### Tuning the ionisation energy of SiGe (zinc blende) by thickness of a hydrogen-capped film with (110) faces

At what thickness of a hydrogen-capped film with (110) faces does the ionisation energy of SiGe (zinc blende) reach 5.39 eV, within 0.03 eV? To be settled by PBE0@PBE calculations in GPAW. These calculations use geometries relaxed earlier with PBEsol. Only 3.9, 5.9, 7.9 and 9.8 Å can be run, and nothing else is available.

First run at 7.9 Å: 5.26 eV. Since the value is too low and one run cannot show the trend, a run at 3.9 Å follows. It gives 5.74 eV.

The results at 3.9 Å and 7.9 Å fall either side of the target. A run at 5.9 Å, between them, comes out at 5.41 eV. Inside the tolerance, so search finished. Total: three runs.